For CoNi4Cu5 (P-6m2), the biaxial strain in the (0001) plane is varied until the in-plane stress comes within 1.000 GPa of 5.360 GPa. All runs use PBEsol in VASP. The choice of setting is limited to -3, -1.5, +1.5 and +3 %.

At -1.5 %, the first result is -6.843 GPa. The value so far is too low. It is known that more stretching needs more tensile stress. The next setting is therefore +3 %. It gives 10.243 GPa. The last two points, joined by a straight line, meet the target at about +1.7 %. The closest setting on offer is +1.5 %. There the value is 5.702 GPa. This lies close enough to the target of 5.360 GPa. The search stops after three runs.